# Locating the biaxial strain in the (0001) plane that yields a desired mean nearest-neighbour distance for HgZnTe2 (R3m)

We determine the biaxial strain in the (0001) plane at which HgZnTe2 (R3m) attains a mean nearest-neighbour distance of 2.690 Å to within 0.001 Å, using PBEsol in VASP. Runs can be carried out only at -1.2, 0, +1.2 and +2.4 %, with no intermediate settings.

The search begins at 0 %, with a result of 2.681 Å.

+1.2 % is chosen next because the value is too low and stretching a crystal usually moves its atoms apart. This run gives 2.690 Å.

No further adjustment is required, as this result meets the tolerance.